# Searching crystals of space group R-3c for a wanted elastic constant C44

Here is how I searched 12 crystals of space group R-3c for an elastic constant C44 of 71 GPa, within 3 GPa. The runs used SevenNet-0 in SevenNet 0.13.0, one candidate at a time. From earlier calculations, the candidates have the following formation energies.

```
candidate,formation energy (eV/atom)
TiZnO3,-2.364
CuBiO3,-0.814
LiBiO3,-1.218
MgTiO3,-2.880
ScInO3,-2.459
AlInO3,-2.215
NiAu2Sn3,-0.173
Ni3B,-0.159
Rb3CuO2,-1.008
Rb3AgO2,-0.907
Y2O3,-3.544
LaAlO3,-3.344
```

The choice follows a trend seen for crystals of space group R-3c: where the formation energy is higher, the elastic constant C44 is mostly lower.

The first candidate was CuBiO3. Its elastic constant C44 came out at 40 GPa.

The result was below the target. So I went to a lower formation energy and chose TiZnO3 (-2.364 eV/atom). That gave 80 GPa.

A straight line through the two latest results hits the target at a formation energy of about -2.015 eV/atom. The best match left is AlInO3, at -2.215 eV/atom, and it gave 71 GPa.

That matches 71 GPa within the tolerance. This is the one. It took three runs.